Searching among crystals that contain phosphorus for a given density

Calculations with LDA, carried out in Quantum ESPRESSO 7.5 for one candidate after another, are used to find which of 11 crystals that contain phosphorus has a density of 2.951 g/cm³ within 0.100 g/cm³.

As a guide, the known mean atomic mass of each candidate is collected in the table that follows.

| candidate | structure | mean atomic mass (u) |
|---|---|---|
| CsBa2PI2 | P-6m2 | 115 |
| In3As2P | I-4m2 | 88 |
| AlBPN | P3m1 | 21 |
| K2Mg2SbP | Imma | 47 |
| KMgP | P4/nmm | 31 |
| Sr3P2O8 | R-3m | 35 |
| Al6As5P | P3m1 | 47 |
| ZrP | rock salt | 61 |
| GaIn2AsP2 | P3m1 | 73 |
| Mg2Cu2AsP | P-6m2 | 47 |
| LiPN2 | I-42d | 16 |

Within crystals that contain phosphorus, earlier results show the density mostly rising as the mean atomic mass does, so that a higher mean atomic mass points to a higher density. This guides the selection. The search starts with ZrP. Its density is 5.767 g/cm³. Being too high, the value points to a lower mean atomic mass. Accordingly, LiPN2 (16 u) is calculated next, giving 3.021 g/cm³. Here the target of 2.951 g/cm³ is met, and the crystal in question has been found after two runs.